Determination of the share of As replaced by P required for a target volume per atom in AlGa3SbAs3 (Pmm2)

The volume per atom of AlGa3SbAs3 (Pmm2) was calculated with tblite 0.8.0 at the GFN1-xTB level for several values of the share of As replaced by P, until a value of 23.7 Å³ was reached within 0.1 Å³. Runs can be performed only at the settings 0, 33.3, 66.7 and 100 %, and no intermediate values are accessible.

At 100 %, a value of 23.4 Å³ was obtained.

The first run was performed at an end of the range of settings and fell short of the target. The remaining candidates therefore lay on one side only, and the calculation was repeated with 66.7 %, giving 23.7 Å³. This is within the tolerance, and the search was therefore ended.